r2SCAN calculations in VASP 6.6.1 locate the pressure that gives CdF2 (fluorite) a volume per atom of 12.711 Å³, within 0.050 Å³. The setup permits calculations at 0, 4, 8 and 12 GPa and at no other settings.

We start at 0 GPa and obtain 13.149 Å³. The current result is too high, and pressure lowers the volume per atom. The search therefore tries 4 GPa next and obtains 12.731 Å³. This is close enough to 12.711 Å³ to meet the tolerance, so no further runs follow.